Search for the biaxial strain in the (0001) plane that brings the density of Ir (hcp) to 22.1 g/cm³, within 0.1 g/cm³. The values are calculated with PBE in VASP 6.6.1. The set of possible settings is fixed. It consists of -3, -2, -1 and 0 %.

At -3 %, the first run gives 22.7 g/cm³. Because stretching a crystal usually lowers its density and the current value is too high, the next setting to try is -1 %. This yields 22.1 g/cm³. The result is close enough to the target 22.1 g/cm³. No further run is needed.